This section determines, by PBE calculations in GPAW, the biaxial strain in the (111) plane that brings the density of BaTiO3 (cubic perovskite) to 6.003 g/cm³ within 0.010 g/cm³. Calculations are available only at the following settings: -3, -2, -1 and 0 %.

Starting at 0 %, the result is 5.919 g/cm³. The setting -1 % is chosen next, since the value so far is too low and stretching a crystal usually lowers its density. The calculation at -1 % gives 6.007 g/cm³. The deviation from 6.003 g/cm³ is within the tolerance. The search is complete after two runs. An interpolation between the runs puts the setting that gives exactly 6.003 g/cm³ near -0.95 %.